Looking through crystals that contain scandium for a given elastic constant C11

Of 13 crystals that contain scandium, I want the one whose elastic constant C11 is 96.0 GPa, within 10.0 GPa. Calculations with PBEsol in Quantum ESPRESSO are done for one candidate at a time.

The following table shows the volume per atom of the candidates, as obtained in earlier calculations.

| candidate | structure | volume per atom (Å³) |
|---|---|---|
| ScGaIn2N4 | R-3m | 11.40 |
| Cs2NaScCl6 | Fm-3m | 28.24 |
| ScAsO4 | I4_1/amd | 11.64 |
| Sc4AlN5 | I4/mmm | 10.67 |
| ScAl | CsCl type | 18.68 |
| Y2ScAlN4 | R-3m | 12.00 |
| ScAg2 | I4/mmm | 18.01 |
| YSc2InN4 | P4mm | 12.37 |
| MgScSe2I | I-4m2 | 28.88 |
| Sc3PbC | Pm-3m | 18.26 |
| Sc2InN3 | I4/mmm | 11.63 |
| ScZn2 | I4/mmm | 16.27 |
| ScAlCu2 | Heusler | 14.32 |

Among crystals that contain scandium, the volume per atom and the elastic constant C11 have mostly moved in opposite directions in earlier results: where the volume per atom is larger, the elastic constant C11 is usually lower. The search uses this as a guide.

First candidate: ScAsO4, with an elastic constant C11 of 252.9 GPa.

Too high, so I pick ScAl, whose volume per atom is larger at 18.68 Å³. Its result is 98.2 GPa.

So this is the crystal that fits the target of 96.0 GPa. The search ends after two runs.